This entry searches 13 crystals of four elements for a minimum direct gap of 0.4 eV, allowing a deviation of 0.1 eV. Each candidate is calculated separately with PBE+D3(BJ) in SIESTA.

For each of the candidates, the formation energy is already known from previous calculations and is shown below.

\begin{tabular}{lr}
\hline
candidate & formation energy (eV/atom) \\
\hline
Cd6Te4SeS (C222) & -0.38 \\
Ag2Bi2SO3 (Imm2) & -0.59 \\
Ga7SbAs2P4 (Cm) & -0.31 \\
Bi2TeSeS (R3m) & -0.42 \\
LiAlSi2N4 (I-4) & -1.41 \\
Cs2InAgF6 (Fm-3m) & -2.55 \\
Bi2IClO2 (Pmn2\_1) & -1.29 \\
LuAl2GaO6 (C2/m) & -2.82 \\
Al7SbAs2P4 (Cm) & -0.45 \\
Ga4TeSe2S (P3m1) & -0.53 \\
MgZn6CdS8 (P-42m) & -0.92 \\
K2MgH2F2 (I4/mmm) & -1.84 \\
CaZn6CdS8 (P-42m) & -0.96 \\
\hline
\end{tabular}

Earlier results for crystals of four elements show that those with a higher formation energy mostly have a smaller minimum direct gap. This guides the choice of candidates. Starting with Bi2TeSeS, one obtains a minimum direct gap of 0.2 eV. Since the value is too low, Ga4TeSe2S is calculated next, its formation energy (-0.53 eV/atom) being lower. The result is 0.4 eV. For Ga4TeSe2S the result, 0.4 eV, is within the required tolerance. The search is complete after two runs.